## Matching a required density of states near the Fermi level within crystals of space group F-43m

Sought: one of 14 crystals of space group F-43m with a density of states near the Fermi level of 0.377 states/eV per atom, within 0.040 states/eV per atom. Candidates are calculated one at a time with rSCAN in VASP. The crystal structures had been relaxed with PBE before these calculations.

For all candidates the mean atomic mass is known and listed below.

| candidate | mean atomic mass (u) |
|---|---|
| ScPd5 | 96.2 |
| ScTaV4 | 71.6 |
| ZrPd5 | 103.9 |
| InCuPtSn | 123.0 |
| TiPd5 | 96.7 |
| CuPdPtSn | 120.9 |
| TiTaIr4 | 166.3 |
| MgAu4Sn | 155.1 |
| HfPd5 | 118.4 |
| CuAgPtSn | 121.3 |
| TiTaRu4 | 105.5 |
| CuAuPtSn | 143.6 |
| TiTaNi4 | 77.3 |
| ScTaMo4 | 101.6 |

The choice is guided by earlier results for crystals of space group F-43m: a higher mean atomic mass usually comes with a lower density of states near the Fermi level.

The search starts with HfPd5, which gives 0.673 states/eV per atom. Too high. Next is a crystal with a higher mean atomic mass: InCuPtSn, at 123.0 u. It gives 0.477 states/eV per atom. This is too high, so the next candidate has a higher mean atomic mass: CuAuPtSn, with 143.6 u. It gives 0.347 states/eV per atom. The result is within the tolerance. This crystal is the one sought, found after three runs.